To find which of 10 crystals of space group R3m has a maximum atomic spin moment of 1.1 μB within 0.1 μB, calculations with PBEsol in GPAW 26.7.0 were carried out candidate by candidate. The volume per atom of each candidate, as known from earlier calculations, is listed in the following table.

```
candidate    volume per atom (Å³)
V2NiPtSi2                  14.694
CdCoSe2                    22.788
CdCoTe2                    27.501
CdCoS2                     19.479
KVTe2                      28.285
MnHgTe2                    32.090
TiCrCoNiSb2                16.419
V2CoNiSi2                  13.135
TiCrSiN                    11.358
MnCdSeS                    19.404
```

For crystals of space group R3m, earlier results indicate that the maximum atomic spin moment is mostly larger where the volume per atom is larger. This was taken into account when the candidates were chosen.

The first candidate is V2CoNiSi2, whose maximum atomic spin moment was calculated as 0.5 μB. As the value fell short of the target, TiCrCoNiSb2, whose volume per atom is larger at 16.419 Å³, was calculated next and gave 2.7 μB. The two most recent results, joined by a straight line, point to a volume per atom of roughly 14.031 Å³. V2NiPtSi2, with 14.694 Å³, is the nearest remaining candidate, and its calculation gave 1.1 μB. With this, the sought crystal was found after three runs in total.